We determine the thickness of a film with (11-20) faces at which the electron affinity of AlH3 (R-3c) reaches 3.98 eV to within 0.06 eV, using HSE06 calculations performed with VASP. The geometries used here were obtained from an earlier relaxation with PBEsol. Runs could be performed exclusively at 4.4, 6.6, 8.8 and 11 Å, and no intermediate settings were considered.

At 11 Å, the first result is 4.16 eV. A result that is too high at the outermost setting leaves only one direction open. The subsequent run therefore used 6.6 Å, for which the value was 3.61 eV. With the target enclosed by the results at 6.6 Å and 11 Å, we proceed to 8.8 Å, which lies between them, and obtain 3.97 eV. This falls within the tolerance, and the search is accordingly concluded.